**Screening crystals of space group I-42m for a given mean nearest-neighbour distance**

Among 10 crystals of space group I-42m, which one has a mean nearest-neighbour distance of 2.39 Å, within 0.03 Å? PBE calculations in VASP are run for one candidate at a time. For every candidate, the mean atomic mass is already known. It is listed below.

| candidate | mean atomic mass (u) |
|---|---|
| ZnCdHg2Te4 | 136.2 |
| SrCaZr2O6 | 40.6 |
| SrCaHf2O6 | 58.1 |
| KAg2SbS4 | 63.1 |
| NaMn2InS4 | 47.0 |
| Si7Ge | 33.7 |
| SrCaTi2O6 | 31.9 |
| Tl2CdSnTe4 | 143.8 |
| LuYAl2O6 | 41.4 |
| In2CdTe4 | 121.8 |

Among crystals of space group I-42m, those with a higher mean atomic mass mostly have a larger mean nearest-neighbour distance. The search uses this.

Starting with ZnCdHg2Te4 gives a mean nearest-neighbour distance of 2.76 Å.

Above the target. A lower mean atomic mass is needed, so KAg2SbS4 comes next, with 63.1 u. Its result is 2.54 Å.

This is too high. The next candidate is NaMn2InS4, whose mean atomic mass is lower, at 47.0 u. It gives 2.45 Å.

A straight line through the last two points meets the target near a mean atomic mass of 36.3 u. Among those left, Si7Ge is nearest with 33.7 u. Its result is 2.37 Å.

This is the one that was looked for, with the target of 2.39 Å met.